MgZn2CdSe4 (Cm): adjusting share of Se replaced by S to reach a target formation energy

Target: a formation energy of -0.765 eV/atom for MgZn2CdSe4 (Cm), with a tolerance of 0.008 eV/atom. The setting to vary is the share of Se replaced by S, and the calculations use PBEsol in GPAW 26.7.0. The settings available for the runs are 0, 25, 50, 75 and 100 %, and no others.

Run one is at 50 %. It gives -0.838 eV/atom. This falls short of the target. A second run at 25 % shows how the value responds, giving -0.806 eV/atom. This moved in the right direction, though not far enough. The next run is further on, at 0 %, and gives -0.762 eV/atom. That meets the target: at 0 % the value is -0.762 eV/atom. This took three runs. The runs, interpolated, would give exactly -0.765 eV/atom at about 1.7 %.